### Data on InP (wurtzite): strain along [0001] under uniaxial stress and the resulting minimum direct gap

The minimum direct gap of InP (wurtzite) is to be brought to 0.640 eV, within 0.010 eV, by adjusting the strain along [0001] under uniaxial stress. Each setting is calculated with PBEsol using GPAW. The geometries were taken from an earlier relaxation with r2SCAN. Calculations are available only at the following settings: -1, 0, +1 and +2 %.

The search begins at 0 %, which gives 0.570 eV.

Too low so far. To find out which way to move, a second run is made at −1 %, and it yields 0.639 eV.

This is within the tolerance, and the search ends after two runs.